## The thickness of a film with (0001) faces at which Ag (P6_3/mmc) attains a given mean nearest-neighbour distance

The question is at which thickness of a film with (0001) faces the mean nearest-neighbour distance of Ag (P6_3/mmc) reaches 2.867 Å, within 0.002 Å. Calculations with EAM in LAMMPS 22 Jul 2025 answer it. No settings other than 4.7, 7.1, 11.8 and 16.5 Å were accessible to the calculations.

At 11.8 Å, the first run yields 2.871 Å.

This is too high, and a single run does not show which way to go, so a second run is made at 7.1 Å. It gives 2.867 Å.

The search thus ends after two runs, the target of 2.867 Å being met within the tolerance.